**Finding the biaxial strain in the (100) plane that gives MgZnO2 (P-4m2) a target density**

The question is at which biaxial strain in the (100) plane the density of MgZnO2 (P-4m2) reaches 4.334 g/cm³, within 0.008 g/cm³. I answered it with PBEsol calculations in VASP. The settings available are -1.6, -0.8, 0, +0.8 and +1.6 %. No other values can be run.

At 0 % the result is 4.264 g/cm³.

At this point the result is too low. The physics helps here: stretching a crystal usually lowers its density. So -1.6 % is the sensible next step, and it returns 4.339 g/cm³.

That is within the tolerance, so the search stops here.